The question here is which of 12 crystals that contain ruthenium has a density of states near the Fermi level of 0.69 states/eV per atom, within 0.03 states/eV per atom, where the density of states near the Fermi level is calculated with PBE in VASP one candidate at a time. The mean atomic mass is already known for every candidate and is listed below.

```
candidate    structure  mean atomic mass (u)
Sc2Cu3Ru3C2      P-4m2                  60.8
TiNiRuW           P4mm                  97.9
MnAlRu6         P4/mmm                  86.0
TaNbPtRu5         Pmm2                 121.8
Ca2TiRuO6         I4/m                  32.5
TiAl2Ru2W         Imm2                  81.3
NaRu2BiO6         Cmm2                  53.0
FeRuSi4           R-3m                  44.9
CoRu2Si6         P-3m1                  47.7
RuMoN2           P-6m2                  56.3
NiRuSi4           R-3m                  45.4
Al3CoRu2         P-3m1                  57.0
```

Earlier results for crystals that contain ruthenium show that those with a higher mean atomic mass mostly have a higher density of states near the Fermi level, and this guides which candidate to try next. The search begins with CoRu2Si6, at 0.43 states/eV per atom. Below target. A candidate with a higher mean atomic mass is taken: Al3CoRu2, mean atomic mass = 57.0 u, giving 0.69 states/eV per atom. That matches the target of 0.69 states/eV per atom closely enough, and this crystal is the one the search was after.